One by one, 9 crystals that contain germanium are calculated with PBE in GPAW, with the goal of finding a volume per atom of 17.4 Å³ within 0.7 Å³. The table below lists the mean atomic mass of each candidate, which is already known.

```
candidate,structure,mean atomic mass (u)
HfSi2Ge2Sn3O16,Pmm2,41
GeTe,R3m,100
Si3Ge,Cmcm,39
ScInGeTe4,Cccm,106
MgGeN2,P-6m2,31
ZrNiGe,half-Heusler,74
SiGe,R3,50
Li4SiGeSe6,Cm,50
Si5Ge6Sn,P3m1,58
```

The choice of candidates is guided by earlier results for crystals that contain germanium, in which a higher mean atomic mass usually came with a larger volume per atom.

A first calculation on HfSi2Ge2Sn3O16 yields 10.7 Å³. That falls short of the target, which points to a higher mean atomic mass. The next candidate is ZrNiGe (74 u), and it yields 17.0 Å³. The search thus ends with this crystal, which matches the target of 17.4 Å³ within the tolerance. In total it took two runs.